This section determines the biaxial strain in the (0001) plane for which GaN (wurtzite) has a density of 5.848 g/cm³, with a tolerance of 0.010 g/cm³. The calculations were done with Quantum ESPRESSO 7.5 at the PBEsol level. Settings other than 0, +1, +2 and +3 % cannot be run.

A first calculation at 0 % yields 6.109 g/cm³.
Stretching a crystal usually lowers its density, and the value so far is too high. The next run accordingly uses +2 % and yields 5.930 g/cm³.
A linear estimate from the last two points puts the target near +2.9 %. The run at +3 %, the closest available setting, gives 5.844 g/cm³.
The deviation from the target is within the tolerance, which ends the search.